## Which of the crystals that contain cadmium has the formation energy we want

You wanted to know which of the 11 crystals that contain cadmium has a formation energy of -0.1538 eV/atom, within 0.0300 eV/atom. Since the formation energy has to be calculated for one candidate at a time, I ran them one after another with PBEsol in Quantum ESPRESSO. Each candidate's mean nearest-neighbour distance was already available from earlier calculations, and the table below lists them.

```
candidate             mean nearest-neighbour distance (Å)
BeCd3Se2S2 (P3m1)                                    2.40
MgZn2CdSe4 (Pm)                                      2.48
ZnCdCu4Sn2S8 (P-42m)                                 2.32
Cd5Te4Se (R3m)                                       2.76
ZnCd3 (Cu3Au type)                                   3.00
SrCd2Bi2 (P-3m1)                                     3.04
LiCd (R-3m)                                          2.96
MgZnCdS3 (P3m1)                                      2.40
CdSnPbTe3 (Cm)                                       3.07
ZrCdF6 (R-3m)                                        2.19
CdPb3Te4 (C2/m)                                      3.10
```

In earlier results for crystals that contain cadmium, the ones with a larger mean nearest-neighbour distance mostly have a higher formation energy too, so I picked candidates with that in mind. For ZnCdCu4Sn2S8, the first one I calculated, the result was -0.4617 eV/atom. Since the result was below the target, I moved to MgZn2CdSe4, with a larger mean nearest-neighbour distance of 2.48 Å, and got -0.7516 eV/atom. The result for MgZn2CdSe4 moved away from the target, against the rule of thumb, so the mean nearest-neighbour distance is clearly not all that counts. I carried on with the search from there. Being too low, the result pointed to a crystal with a larger mean nearest-neighbour distance. That was Cd5Te4Se, at 2.76 Å, with a result of -0.3944 eV/atom. A straight line through the last two results puts the target at a mean nearest-neighbour distance of about 2.95 Å. Of the crystals left, LiCd comes nearest, at 2.96 Å, and it gave -0.1636 eV/atom. That makes this crystal the one being looked for, and the search stops here.